Matching a specified effective electron mass among crystals that contain germanium

Target: effective electron mass of 0.332 mₑ, tolerance 0.010 mₑ. Candidates: 9 crystals that contain germanium. Method: SCAN. Program: GPAW 26.7.0. Calculations are made one candidate at a time. Atomic positions and cell parameters were taken from a preceding PBE relaxation. Earlier calculations give the following values of band gap for the candidates.

```
candidate,structure,band gap (eV)
SiGeO4,F-43m,4.75
HfGeO4,Cmmm,1.95
Hf2SiGeO8,Immm,2.06
HfGeO4,P2/c,3.81
ZrTiGe2O6,Fm-3m,1.82
MgGeN2,P3m1,0.35
Rb2GeF6,P-3m1,6.51
HfGeO4,P-4m2,1.32
Mg2GeSnO6,R3,2.83
```

In earlier results for crystals that contain germanium, crystals with a larger band gap mostly also had a larger effective electron mass, and this is used to direct the search.

For Hf2SiGeO8, the first crystal calculated, the effective electron mass comes out as 0.406 mₑ. Above target. Selecting a smaller band gap: HfGeO4 (P-4m2), band gap 1.32 eV, result 0.266 mₑ. Linear estimate: target at band gap ≈ 1.67 eV. Nearest remaining candidate: ZrTiGe2O6, band gap 1.82 eV. Result: 0.293 mₑ. Below target. Selecting a larger band gap: HfGeO4 (Cmmm), band gap 1.95 eV, result 0.331 mₑ. The result agrees with the target of 0.332 mₑ within the tolerance. This crystal is therefore the one sought, found after four runs.